You wanted to know which of the 11 crystals that contain chlorine has a transverse speed of sound of 1.3 km/s, within 0.1 km/s. Since the transverse speed of sound has to be calculated for one candidate at a time, I ran them one after another with PBEsol in VASP 6.6.1.

From earlier calculations, the volume per atom of each candidate is already known, as the table below shows.

| candidate | volume per atom (Å³) |
|---|---|
| Rb2PbCl6 (Fm-3m) | 29.43 |
| Cs2BrCl (R-3m) | 43.76 |
| K2HCl (P4/mmm) | 27.79 |
| Ca2SbCl (P3m1) | 33.11 |
| Ca2PCl (R-3m) | 24.64 |
| SnSbClO2 (Cmcm) | 17.51 |
| CsRbNaYCl6 (F-43m) | 29.84 |
| Ba2PCl (R-3m) | 33.92 |
| CsCl (CsCl type) | 33.74 |
| Li6BrClO2 (P4/mmm) | 11.78 |
| Sr2PCl (R-3m) | 29.04 |

For crystals that contain chlorine, earlier results show the volume per atom and transverse speed of sound mostly move in opposite directions: where the volume per atom is larger, the transverse speed of sound is mostly lower. That guided the choice.

1. My first choice was Ba2PCl, and its transverse speed of sound turned out to be 2.0 km/s.
2. Being too high, the result pointed to a crystal with a larger volume per atom. That was Cs2BrCl, at 43.76 Å³, with a result of 1.3 km/s.

That matches 1.3 km/s, so this crystal is the one the search was after.